The question was which of 10 crystals of space group P3m1 that contain nitrogen had a shear modulus of 99 GPa, within 4 GPa. The shear modulus was calculated with PBEsol in the unnamed plane-wave code, one candidate at a time.

The table below lists the formation energy of the candidates, taken from earlier calculations.

```
candidate      formation energy (eV/atom)
Ga3InAs2N2                           0.00
NbMoN                               -0.58
TiTaCN                              -1.14
HfWN                                -0.78
Y3ScAl4In4N12                       -0.87
MgGeAsN                             -0.36
MgGeSbN                             -0.16
ScGaN2                              -1.12
MgGePN                              -0.42
B2AsN                                0.09
```

Earlier results for crystals of space group P3m1 that contain nitrogen had shown that those with a higher formation energy mostly had a lower shear modulus, and this guided the choice.

1. The first candidate was MgGePN, whose shear modulus came out at 40 GPa.
2. The value lay below the target. The next candidate therefore had a lower formation energy: Y3ScAl4In4N12, with -0.87 eV/atom, which gave 97 GPa.

This crystal was therefore the one sought, and the search ended after two runs.